**On the biaxial strain in the (0001) plane at which Al2AsP (R-3m) attains a prescribed density of states near the Fermi level**

Calculations with SIESTA, using PBE, are employed to determine the biaxial strain in the (0001) plane at which the density of states near the Fermi level of Al2AsP (R-3m) equals 0.385 states/eV per atom to within 0.004 states/eV per atom. Calculations are, however, available only at -1, 0, +1 and +2 %, so the answer must be drawn from these settings alone.

We begin at +1 %, which gives 0.355 states/eV per atom.

To learn how the value responds, a second calculation is carried out at 0 %, the first having come out too low. It yields 0.325 states/eV per atom.

Drawing a straight line through the two most recent results, one expects the target at roughly +2.0 %. At +2 %, the nearest available setting, the value is 0.383 states/eV per atom.

As this is within the tolerance of the target, the search is complete, having required three runs in all.